## Finding a crystal with a chosen surface energy among films with (100) faces

We look for a surface energy of 0.233 J/m², within 0.040 J/m², among 8 films with (100) faces. The candidates are calculated one after the other with HSE06, run in VASP. Earlier calculations provide a useful starting point. The table lists the mean nearest-neighbour distance of every candidate.

| candidate | crystal structure | film | mean nearest-neighbour distance (Å) |
|---|---|---|---|
| Ga2In3P5(100) | I-4m2 | 4.0 Å | 2.389 |
| CdAg2SiTe4(100) | I-42m | 6.3 Å | 2.607 |
| SrZnAsF(100) | P4/nmm | 4.1 Å | 2.416 |
| InAlN2(100) | Pna2_1 | 8.6 Å | 1.887 |
| K2S3(100) | Cmc2_1 | 14.3 Å | 2.502 |
| Al2AsP(100) | Pmn2_1 | 3.9 Å | 2.318 |
| TaNO(100) | P2_1/c | 4.9 Å | 1.948 |
| Ta2ZnO6(100) | P4_2/mnm | 7.1 Å | 1.892 |

Earlier results for films with (100) faces show that those with a larger mean nearest-neighbour distance mostly have a lower surface energy. We use this to guide the choice. Our first calculation is for Ga2In3P5(100). The surface energy is 0.564 J/m². The value is above the target. We therefore choose K2S3(100), which has a larger mean nearest-neighbour distance of 2.502 Å, and obtain 0.230 J/m². The result lies within the tolerance, so we have found the crystal we wanted after two runs.